Calculations with PBE+D3 in SIESTA are used to find the share of O replaced by S for which Si2SnO6 (C2) attains a volume per atom of 19.3 Å³, to within 0.5 Å³. The settings considered here are restricted to 0, 33.3, 50, 83.3 and 100 %.

An initial run is made at 0 % and results in 13.7 Å³. The first calculation used the setting at one end of the range and gave a value below the target. The search was accordingly restricted to the remaining side, where 50 % yielded 19.0 Å³. With 19.0 Å³ at 50 %, the target is met within the tolerance.